Question for this entry: which of the 15 bismuth-doped crystals reaches a change in volume per atom of 3.581 % (within 0.100 %)? Each candidate gets its own PBE calculation in GPAW. The distance to the site's neighbours for every candidate is known from previous runs. Here they are:

| candidate | crystal structure | defect | mean distance to neighbours (Å) |
|---|---|---|---|
| Si2Ge2C | R3m | Bi-doped, cell of 30 atoms | 2.675 |
| Si2Ge3SnN8 | Pm | Bi-doped, cell of 28 atoms | 2.167 |
| Si5Ge6Sn | Pmm2 | Bi-doped, cell of 24 atoms | 2.793 |
| Si3Ge3Sn2 | Cm | Bi-doped, cell of 32 atoms | 2.754 |
| Sb2AsPO10 | C2 | Bi-doped, cell of 28 atoms | 2.128 |
| K2Te | Immm | Bi-doped, +1% biaxial strain in the (110) plane, cell of 24 atoms | 3.657 |
| PbTe | rock salt | Bi-doped, cell of 32 atoms | 3.218 |
| GeSiC2 | P-4m2 | Bi-doped, cell of 32 atoms | 2.196 |
| Si2Ge13Sn | P3m1 | Bi-doped, cell of 48 atoms | 2.802 |
| Si3Ge5Sn2 | R3m | Bi-doped, cell of 30 atoms | 2.744 |
| MgHfAl2O6 | Imm2 | Bi-doped, cell of 40 atoms | 2.473 |
| CdHgTeS | Pmm2 | Bi-doped, cell of 32 atoms | 2.898 |
| SiGe4 | I-4m2 | Bi-doped, cell of 50 atoms | 2.699 |
| Si3Ge3N8 | Pm | Bi-doped, cell of 28 atoms | 2.121 |
| HfSiC2 | R3m | Bi-doped, +2.25% biaxial strain in the (0001) plane, cell of 28 atoms | 2.290 |

From what I have seen before for bismuth-doped crystals, the change in volume per atom tends to fall as the distance to the site's neighbours rises. I pick candidates on that basis.

Candidate 1 is Bi-doped MgHfAl2O6. Result: 2.853 %. That is too low, so next is a crystal with a smaller distance to the site's neighbours: Bi-doped GeSiC2, at 2.196 Å. It gives 2.810 %. Against the rule of thumb, Bi-doped GeSiC2 took the result further from the target, which shows the distance to the site's neighbours is not all that matters. To bring the value up I chose Bi-doped Si3Ge3N8, whose distance to the site's neighbours of 2.121 Å is smaller. Its result is 4.242 %. Above target. Next candidate: Bi-doped Si2Ge3SnN8, distance to the site's neighbours 2.167 Å, which is larger. It gives 3.587 %. Good enough: this crystal meets the target, and it took four runs.